**Tuning the band gap of BaSrHf2O6 (Imm2) through the shear strain between [100] and [010]**

The task is to find the shear strain between [100] and [010] at which BaSrHf2O6 (Imm2) has a band gap of 3.827 eV. A deviation of 0.008 eV is allowed. Each run uses PBEsol in VASP. The runs are limited to 0, +1.12, +2.25 and +3.38 %.

A first run at 0 % gives 3.862 eV. The first run used the setting at one end of the range, and its result was too high. Only settings on one side of it are left. The next run uses +2.25 %. It gives 3.805 eV. A linear estimate from the last two runs points to about +1.4 %. We take the nearest setting, +1.12 %. The result is 3.844 eV. The search ends without a match. The results for +1.12 % and +2.25 % lie on either side of 3.827 eV. Both miss the tolerance. We report +1.12 %, with 3.844 eV, as the closest. Between the two results, a straight line reaches 3.827 eV at about +1.6 %.